### Searching crystals of space group Pm-3m for a wanted transverse speed of sound

The target is a transverse speed of sound of 2.01 km/s, within 0.06 km/s, among 10 crystals of space group Pm-3m. Each candidate's transverse speed of sound is calculated in turn with SevenNet-0 in SevenNet.

Below is the volume per atom of each candidate, taken from earlier calculations.

| candidate | volume per atom (Å³) |
|---|---|
| Hf4C3N | 12.3 |
| Sr3InO | 28.3 |
| Ca3InO | 23.1 |
| Zr3HfN4 | 12.2 |
| Sr3PbO4 | 17.8 |
| CoPd3Si8 | 15.5 |
| Ba3InO | 34.1 |
| TiGa3N4 | 9.8 |
| Al4As3P | 18.1 |
| Sn4AsP3 | 22.4 |

Earlier results for crystals of space group Pm-3m point to a rule that holds for most of them: a larger volume per atom goes with a lower transverse speed of sound. The candidates were picked on that basis. The search begins with Hf4C3N, whose transverse speed of sound is 3.34 km/s. Since the value is too high, the next choice is Ca3InO, whose volume per atom is larger at 23.1 Å³. The result is 2.89 km/s. The result is above the target, so I took Ba3InO, with a larger volume per atom of 34.1 Å³. It gives 1.69 km/s. A straight line through the last two results puts the target at a volume per atom of about 31.2 Å³. Of those left, Sr3InO comes nearest (28.3 Å³), and it gives 2.24 km/s. No crystal was found. Given the results so far and the rule that set the order of the search, the window for the volume per atom is 28.3 Å³ to 34.1 Å³. None of the remaining candidates lies in that window. The closest result: Sr3InO, with 2.24 km/s.